We calculate the minimum direct gap of 11 crystals of three elements with LDA in CP2K 2026.2, one candidate at a time, until one comes within 0.20 eV of 2.74 eV.

The table below lists the mean atomic mass of each candidate, which is already known.

```
candidate        mean atomic mass (u)
Mg3Te2Se (P3m1)                  67.8
SiGeO4 (F-43m)                   27.5
Sn3SO6 (Cmcm)                    48.4
ZrTiO4 (Pmmn)                    33.8
Ga3AlAs4 (Amm2)                  67.0
Sc2GaN3 (P3m1)                   33.6
InAlN2 (Pmma)                    42.5
YGa5N6 (P3m1)                    43.5
Al4GaN5 (R3m)                    24.8
ScAlN2 (R3m)                     25.0
K2SiF6 (Fm-3m)                   24.5
```

For crystals of three elements, earlier calculations suggest that as mean atomic mass rises, minimum direct gap tends to fall. The choice of the next candidate follows this trend.

First up is ZrTiO4. The calculation gives a minimum direct gap of 2.20 eV.

Too low, so we pick a candidate with a lower mean atomic mass. SiGeO4 has 27.5 u and gives 4.79 eV.

Going by a straight line through the last two points, the target should sit at a mean atomic mass of about 32.5 u. The best match still available is Sc2GaN3, with 33.6 u. Its result is 2.62 eV.

The result lies within the tolerance, which makes this crystal the answer.